The volume per atom of ScOF (P2_1/c) should come to 11.37 Å³, within 0.02 Å³. The question is which biaxial strain in the (001) plane achieves this, and r2SCAN calculations in VASP settle it. The calculations could be run only at -1, 0, +1 and +2 %.

At 0 %, the first calculation yields 11.53 Å³. The value stands too high at this point. Because stretching a crystal usually gives it more volume, the right move is clear. The search goes to -1 %. There it finds 11.38 Å³. That is within the tolerance, so the search ends here.